### Target change in volume per atom of Ru (hcp): scan over pressure

Calculations with PBE in Quantum ESPRESSO were run for Ru (hcp) to find the pressure giving a change in volume per atom of -2.359 %, within 0.090 %. Runs were limited to 2, 4, 6 and 8 GPa, and the answer was sought among these settings only.

At 2 GPa, the first calculation gave -0.630 %. The opening run sat at one end of the range of settings, and its result was too high. That left settings on one side only, and the run at 4 GPa that followed gave -1.237 %. From the last two runs, a linear estimate placed the target near 7.7 GPa. We used the closest available setting, 8 GPa, and obtained -2.391 %. With this result inside the tolerance, the search was complete after three runs.